Target Young's modulus: a search among crystals of space group I4/mmm that contain oxygen

The question is which of 10 crystals of space group I4/mmm that contain oxygen has a Young's modulus of 152.3 GPa, within 8.0 GPa. We calculate the Young's modulus one candidate at a time with PBE in the unnamed code.

For each candidate, the volume per atom from earlier calculations is listed below.

| candidate | volume per atom (Å³) |
|---|---|
| Sc2SeO2 | 15.011 |
| Ba3V2O7 | 14.014 |
| TaNbAl2Pb4O12 | 12.550 |
| LiAgO | 13.685 |
| KLaZrSnO6 | 14.073 |
| Zr3NbO8 | 10.983 |
| Sr4TaNbAl2O12 | 12.341 |
| VO2 | 23.654 |
| Ba4Zr2SnPbO12 | 15.237 |
| Zr2N2O | 17.960 |

Among crystals of space group I4/mmm that contain oxygen, those with a larger volume per atom mostly have a lower Young's modulus, judging by earlier results. That shapes which candidate we try.

The first candidate is Sc2SeO2, and its Young's modulus comes out at 76.1 GPa.

Since the value is too low, we try Sr4TaNbAl2O12, which has a smaller volume per atom of 12.341 Å³. Result: 265.9 GPa.

A straight line through the last two results puts the target at a volume per atom of about 13.939 Å³. Of the crystals left, Ba3V2O7 comes nearest, at 14.014 Å³, and it gives 152.1 GPa.

So this is the one, and the search ends here.